At which pressure does Ba2Na2H3F3 (P-4m2) reach an effective hole mass of 1.82 mₑ, within 0.07 mₑ? We settle this with PBEsol calculations done in VASP. The calculations can be done at 0, 3, 6 and 12 GPa and at no other settings.

A first run at 0 GPa yields 2.02 mₑ. The first run already used the setting at the end of the range, and its value came out too high. Only settings on one side remain, so the next run used 6 GPa, which gave 1.57 mₑ. The last two runs define a straight line that crosses the target at about 2.7 GPa. At 3 GPa, the closest setting we can use, the result is 1.65 mₑ. No available setting meets the tolerance. The neighbours 0 GPa and 3 GPa bracket the target of 1.82 mₑ, yet both miss it. Of the two, 3 GPa comes closest with 1.65 mₑ, and interpolating linearly between them puts the target near 1.6 GPa.